## Finding the share of Mg replaced by Zn that gives Mg2GeO4 (spinel) a target volume per atom

For Mg2GeO4 (spinel), the share of Mg replaced by Zn is changed until the volume per atom comes to 10.29 Å³, within 0.01 Å³. Method: PBEsol. Program: Quantum ESPRESSO. Runs are available only at 0, 25, 50, 75 and 100 %.

Run 1 at 50 % gives 10.22 Å³. This is below the target. To find the direction, a second run is made at 25 %. It gives 10.16 Å³. A straight line through the last two runs reaches the target at about 79 %. The nearest setting available is 75 %. It gives 10.29 Å³. This is within the tolerance. The search ends.

The runs above are collected in the following table, oldest first.

| share replaced (%) | volume per atom (Å³) |
|---|---|
| 50 | 10.22 |
| 25 | 10.16 |
| 75 | 10.29 |